The question was which of 12 crystals that contain silicon had a formation energy of −1.9406 eV/atom, within 0.0800 eV/atom. The formation energy was calculated with PBE in CP2K, one candidate at a time. The table below lists the volume per atom of the candidates, taken from earlier calculations.

```
candidate   structure  volume per atom (Å³)
In2SiGeO7          Cm                13.005
HfTiSi2Ge2       F222                16.309
Al4SiC2           R3m                13.957
ZrSiGe           F222                17.576
TaAlSiC           R3m                13.226
Si10GePb           Cm                22.035
Si4Ge3Sn          R3m                23.574
Si2GeSnO8        Imm2                 9.708
ZrHf3SiCN2         Pm                13.710
HfTaSi4          Amm2                15.709
TiNiSiGe           Pm                14.559
Hf2SiGeO8         I-4                10.187
```

Among crystals that contain silicon, a larger volume per atom had mostly gone with a higher formation energy in earlier results. The choice of candidates followed this trend.

A first calculation, for HfTiSi2Ge2, gave a formation energy of −0.4268 eV/atom. As the value was above the target, Si2GeSnO8 was calculated next, having a smaller volume per atom, 9.708 Å³. It gave −1.9034 eV/atom. It was thus the crystal that had been looked for, with a result matching the target of −1.9406 eV/atom.